The task was to find, among 11 crystals of space group P-3m1, one whose elastic constant C13 was 80 GPa within 3 GPa. Candidates were calculated one at a time with MACE-MPA-0+D3(BJ) in MACE 0.3.16. Earlier calculations had given the mean nearest-neighbour distance for every candidate, as listed below.

| candidate | mean nearest-neighbour distance (Å) |
|---|---|
| PtSnS4 | 2.4834 |
| YSc2N3 | 2.2941 |
| Sc2GaInO6 | 2.0677 |
| LaLuO3 | 2.3140 |
| LaYAl2O6 | 1.9496 |
| Sc2GaInSe6 | 2.6361 |
| ScGaCu2O4 | 1.9066 |
| Al2CdSnO6 | 1.9272 |
| CaMg2Bi2 | 2.9791 |
| Sc2GaInS6 | 2.5143 |
| Sc2CdSnO6 | 2.0497 |

The choice was guided by earlier results for crystals of space group P-3m1: a larger mean nearest-neighbour distance mostly went with a lower elastic constant C13.

The first candidate was ScGaCu2O4, with an elastic constant C13 of 93 GPa.

This was too high, so the next candidate had a larger mean nearest-neighbour distance: Sc2GaInO6, at 2.0677 Å. It gave 81 GPa.

This was the crystal the search had been looking for, found after two runs.